We searched 15 crystals of space group Cm that contain oxygen for a crystal whose minimum optical phonon frequency equals 34.11 cm⁻¹ to within 3.00 cm⁻¹, calculating one candidate at a time with SevenNet-l3i5 in SevenNet.

Previously calculated values of the bulk modulus for the candidates are summarised below.

| candidate | bulk modulus (GPa) |
|---|---|
| GdAlGa2O6 | 125 |
| Mg2SiSnO6 | 85 |
| Zn4CdSnO6 | 98 |
| Sc3InO6 | 143 |
| MgCd2Cu2HgO6 | 94 |
| ScAl3O6 | 166 |
| Y2SiGeO7 | 129 |
| MgZn5O6 | 128 |
| Zn4CdCuO6 | 115 |
| MgZn4O5 | 129 |
| La2SiGeO7 | 107 |
| ScZn2Al3O8 | 181 |
| Al2GaInO6 | 154 |
| Zn2CdNiO4 | 95 |
| Rb6ScAlO6 | 32 |

For crystals of space group Cm that contain oxygen, previous results indicated that a higher bulk modulus was mostly accompanied by a higher minimum optical phonon frequency. This trend was used to choose the next candidate.

The first candidate was Y2SiGeO7, for which the minimum optical phonon frequency came out as 91.53 cm⁻¹. The result was too high, so a crystal with a lower bulk modulus was chosen next: Mg2SiSnO6, with a bulk modulus of 85 GPa. It gave 63.72 cm⁻¹. A straight line through the last two results placed the target at a bulk modulus of about 38 GPa. Of the remaining candidates, Rb6ScAlO6 came closest (32 GPa) and gave 32.76 cm⁻¹. This matched the target of 34.11 cm⁻¹ within the tolerance, so this crystal was the one being looked for.